Our goal is a crystal with a minimum direct gap of 2.141 eV, allowing 0.040 eV either way. There are 9 crystals that contain tungsten to choose from, and each calculation, done with RPBE in GPAW, covers one of them. The atomic positions and cell shapes were taken from a relaxation with rev-vdW-DF2. Each candidate's mean atomic mass is known in advance and listed here.

| candidate | structure | mean atomic mass (u) |
|---|---|---|
| WMoTeSe3 | P3m1 | 107.4 |
| WSiAs2O8 | Pm | 40.8 |
| WS2 | R3m | 82.7 |
| WMoTe4 | Cm | 131.7 |
| WMoTe4 | C2/m | 131.7 |
| WSe2 | R3m | 113.9 |
| WMoTe2Se2 | P3m1 | 115.5 |
| WO2 | R3m | 71.9 |
| WTe2 | R3m | 146.3 |

To choose the next candidate, we use a trend from earlier results for crystals that contain tungsten: where the mean atomic mass is higher, the minimum direct gap is mostly smaller. The first candidate is WS2. Its minimum direct gap comes out as 1.880 eV. Being below the target, the result points to a lower mean atomic mass. For WO2 (mean atomic mass 71.9 u), the calculation gave 1.525 eV. So WO2 did not behave as the rule of thumb predicts. The mean atomic mass does not tell the whole story, but we continue the search. Since the result is too low, WSiAs2O8 comes next. Its mean atomic mass of 40.8 u is lower. The calculation gives 2.166 eV. So this crystal is the one we were looking for.